Target lattice parameter a of Sb (bcc) and the corresponding pressure

A lattice parameter a of 3.6510 Å, within 0.0030 Å, was sought for Sb (bcc) by varying the pressure. All runs were performed with HSEsol in VASP. Runs are restricted to the settings 0, 1, 2 and 4 GPa.

The calculation at 0 GPa, the first of the series, gave 3.7060 Å. Because pressure usually shortens the lattice parameters, a value that is too high indicates on which side the next setting should lie. Accordingly, 1 GPa was tried, with a result of 3.6906 Å.

By a linear estimate, the target is reached at about 3.6 GPa. The run at the nearest setting, 4 GPa, yielded 3.6491 Å. This result is within the tolerance, so the search was concluded.